The aim is to find which of 10 crystals that contain phosphorus has an elastic constant C12 of 33 GPa, within 1 GPa. The elastic constant C12 is calculated for one candidate at a time with PBE+D3(BJ) in SIESTA.

Values of the formation energy from earlier calculations are available for the candidates and are summarised below.

```
candidate    structure  formation energy (eV/atom)
Ba3ZnP2S        P4/mmm                     -1.2941
KPb2PCl2         P-6m2                     -1.0771
InBSbP             R3m                      0.1179
LuTlPI             R3m                     -1.0786
BaLiP            P-62m                     -0.9889
Ga4SbAsP2        P-42m                     -0.2595
AlP        zinc blende                     -0.5778
Mg2PCl             R3m                     -0.8711
Al2AsP             R3m                     -0.5031
InBAsP             R3m                      0.1248
```

Earlier results for crystals that contain phosphorus show that those with a higher formation energy mostly have a higher elastic constant C12. This was used to guide the choice.

The first calculation is for LuTlPI and gives 18 GPa.

Because the result is too low, AlP is calculated next, as its formation energy of -0.5778 eV/atom is higher. It gives 65 GPa.

A straight line through the last two results puts the target at a formation energy of about -0.9188 eV/atom. Of the crystals left, Mg2PCl comes nearest, at -0.8711 eV/atom, and gives 44 GPa.

From the last two results, a linear estimate gives roughly -1.0247 eV/atom for the formation energy. The candidate left that comes nearest is BaLiP (-0.9889 eV/atom). It gives 33 GPa.

BaLiP meets the target with 33 GPa.